Which of these 12 crystals that contain niobium has a formation energy of −0.5595 eV/atom, within 0.1000 eV/atom? I calculated the formation energy one candidate at a time with r2SCAN+rVV10 in the unnamed code.

From earlier calculations, the volume per atom of each candidate is already known:

```json
[
  {"candidate": "Nb2V3Mo", "structure": "R-3m", "volume per atom (Å³)": 15.48},
  {"candidate": "Ba2LaNbO6", "structure": "C2/m", "volume per atom (Å³)": 16.02},
  {"candidate": "Nb6PbO16", "structure": "Amm2", "volume per atom (Å³)": 12.90},
  {"candidate": "HfNb3O8", "structure": "Immm", "volume per atom (Å³)": 11.96},
  {"candidate": "Nb2WMoSe6S2", "structure": "Pmm2", "volume per atom (Å³)": 20.80},
  {"candidate": "Na2Nb4O11", "structure": "C2/m", "volume per atom (Å³)": 14.28},
  {"candidate": "NbAlO4", "structure": "Cmc2_1", "volume per atom (Å³)": 11.81},
  {"candidate": "Nb4Te3", "structure": "R-3m", "volume per atom (Å³)": 21.19},
  {"candidate": "NbFeSb", "structure": "half-Heusler", "volume per atom (Å³)": 17.19},
  {"candidate": "TaNb", "structure": "Cmmm", "volume per atom (Å³)": 17.90},
  {"candidate": "Ba2NbBiO6", "structure": "Amm2", "volume per atom (Å³)": 16.62},
  {"candidate": "NbSi2", "structure": "P6_222", "volume per atom (Å³)": 14.49}
]
```

For crystals that contain niobium, previous results show the formation energy is mostly higher where the volume per atom is larger. We use this to pick the next candidate. I started with Nb2V3Mo, which gives a formation energy of −0.0999 eV/atom. That's too high, so next is a crystal with a smaller volume per atom: Na2Nb4O11, at 14.28 Å³. It gives −2.7915 eV/atom. That's too low, so next is a crystal with a larger volume per atom: NbSi2, at 14.49 Å³. It gives −0.5629 eV/atom. This crystal fits the target of −0.5595 eV/atom. The search ends here.